**Finding the biaxial strain in the (11-20) plane that gives Al4GaInN6 (P3m1) the wanted band gap**

The question here is which biaxial strain in the (11-20) plane gives Al4GaInN6 (P3m1) a band gap of 1.31 eV, within 0.02 eV, and we settled it with PBEsol calculations in VASP. The available runs are restricted to 0, +0.8, +1.6 and +2.4 %, and intermediate settings were not computed.

At +1.6 %, the starting point, the result is 1.20 eV.

This is too low, and since one run does not show which way to go, we made a second run at +2.4 %, which gives 1.09 eV.

A linear estimate from the last two runs points to about +0.80 %. We used +0.8 %, as near to this as possible, and found 1.31 eV.

This is within the tolerance, which ends the search after three runs.

All of these runs are collected in the following table in the order in which they were carried out.

| strain (%) | band gap (eV) |
|---|---|
| 1.6 | 1.20 |
| 2.4 | 1.09 |
| 0.8 | 1.31 |